Using the chgnet package with CHGNet 0.3.0, runs at several values of the biaxial strain in the (10-10) plane are made until the volume per atom of CuH (wurtzite) is within 0.005 Å³ of 8.029 Å³. Runs are available only at the following settings: -2, -1, 0, +1 and +2 %.

At 0 %, the starting point, the result is 8.057 Å³. The value so far is too high. Since stretching a crystal usually gives it more volume, the next setting to try is -2 %, and it gives 8.000 Å³. A straight line through the last two runs reaches the target at about -1.0 %. The nearest available setting is -1 %, which gives 8.028 Å³. The result lies within the tolerance, and the search is finished.